**Which of the crystals of space group R3m has the band gap we want**

Goal: find, among 14 crystals of space group R3m, a crystal with a band gap of 0.946 eV, within 0.040 eV. We run HSE06 in the unnamed plane-wave code on one candidate at a time. For the structures, we started from ones relaxed with rVV10.

We already have the mean atomic mass for every candidate, listed below.

```
candidate	mean atomic mass (u)
HgSnTeSe	131
Ge4SnTe4S	95
SnPbTeSe	133
SiPbP2	74
GeBiSbTe4	131
SiPbSb2	120
SiPbBi2	163
MoTe2	117
ScGeSbS4	53
GeTe	100
GeSb2Te3Se	111
GePbSe2	109
SnBiSbSe4	109
SnPbTeSe2	122
```

Here's a helpful pattern: among crystals of space group R3m, the mean atomic mass and the band gap tend to move in opposite directions. A higher mean atomic mass mostly means a smaller band gap. Our first calculation is for GeBiSbTe4, and it gives 0.411 eV. Since the result is below the target, we pick Ge4SnTe4S with its lower mean atomic mass of 95 u. That gives 0.966 eV. So this is the crystal we were looking for.